We search 13 crystals that contain lithium for a band gap of 2.3 eV within 0.2 eV, running PBEsol in ABINIT 10.8.3 for one candidate after another. For each candidate, the formation energy is already known from previous calculations:

\begin{tabular}{lr}
\hline
candidate & formation energy (eV/atom) \\
\hline
Li4Mg (C2/m) & -0.02 \\
Li3PO4 (Pmn2\_1) & -2.47 \\
LiH2BrO (Cmcm) & -1.37 \\
LiScO2 (Pnma) & -3.01 \\
LiAgF2 (Cm) & -1.87 \\
Li4YVO6 (C2) & -2.50 \\
LiMgPdSn (F-43m) & -0.61 \\
Li2WPbO6 (P4/m) & -1.64 \\
LiIn2CuF8 (C2/m) & -2.26 \\
Li2ScAg2 (C2/m) & -0.16 \\
Li2O (antifluorite) & -1.87 \\
Li2MoGeO6 (R-3) & -1.97 \\
Li2HfWO6 (P4/m) & -2.54 \\
\hline
\end{tabular}

Previous results for crystals that contain lithium show formation energy and band gap moving in opposite directions in most cases, with a higher formation energy usually paired with a smaller band gap. This guides the selection.

We start with LiAgF2. Its band gap comes out as 0.9 eV.

Too low. The next candidate, Li3PO4, has a lower formation energy of -2.47 eV/atom and gives 6.0 eV.

A straight line through the two latest results suggests a formation energy of about -2.03 eV/atom. The next run is for Li2MoGeO6, at -1.97 eV/atom, and gives 2.4 eV.

This crystal meets the target of 2.3 eV within tolerance, so the search stops.